Determination of the pressure at which GaInSbP (P3m1) attains a target volume per atom

The pressure at which the volume per atom of GaInSbP (P3m1) reaches 26.290 Å³, within 0.100 Å³, was sought by calculations at the PBEsol level with VASP 6.6.1. For this search, computations are limited to the settings 0, 1.5, 3 and 6 GPa.

A first calculation was made at 0 GPa, yielding 26.895 Å³. A value that is too high has been obtained up to this point. Since pressure lowers the volume per atom, the setting 3 GPa is selected next, and the result is 25.666 Å³. A linear estimate from the two most recent runs gives about 1.5 GPa. Since 1.5 GPa is the nearest available setting, it was used. The result was 26.245 Å³. The target of 26.290 Å³ is thus met within the tolerance, and the search is ended after three runs.